Calculations with MACE-MPA-0 in MACE 0.3.16 were run on one candidate at a time to find which of 10 crystals of space group Amm2 had a formation energy of -2.5035 eV/atom, within 0.1000 eV/atom. Earlier calculations had already given mean nearest-neighbour distance for every candidate. These values are listed below.

```json
[
  {"candidate": "AlIn3AsP3", "mean nearest-neighbour distance (Å)": 2.511},
  {"candidate": "Zr2TiPb3O9", "mean nearest-neighbour distance (Å)": 2.081},
  {"candidate": "W2Si3Ge", "mean nearest-neighbour distance (Å)": 2.614},
  {"candidate": "Ca2HfSnO6", "mean nearest-neighbour distance (Å)": 2.109},
  {"candidate": "Mg2Zn2SeS3", "mean nearest-neighbour distance (Å)": 2.416},
  {"candidate": "TaWN2", "mean nearest-neighbour distance (Å)": 2.180},
  {"candidate": "ScBi3S2O4", "mean nearest-neighbour distance (Å)": 2.367},
  {"candidate": "Sr2ZrHfO6", "mean nearest-neighbour distance (Å)": 2.180},
  {"candidate": "ZrTiSn2O6", "mean nearest-neighbour distance (Å)": 2.011},
  {"candidate": "Co9Cu", "mean nearest-neighbour distance (Å)": 2.478}
]
```

Candidates were picked using a trend seen in earlier results for crystals of space group Amm2, where those with a larger mean nearest-neighbour distance mostly showed a higher formation energy.

The search began with Mg2Zn2SeS3, whose formation energy came out as -1.0641 eV/atom.

To bring the value down toward the target, TaWN2 was taken next for its smaller mean nearest-neighbour distance of 2.180 Å. The result was -0.6592 eV/atom.

The result for TaWN2 moved away from the target, against the rule of thumb, so mean nearest-neighbour distance was not all that counted. The search continued. Since the last result exceeded the target, ZrTiSn2O6 was tried next, as its mean nearest-neighbour distance of 2.011 Å was smaller. It gave -2.4849 eV/atom.

With a result within the tolerance around the target of -2.5035 eV/atom, this crystal was taken as the match after three runs.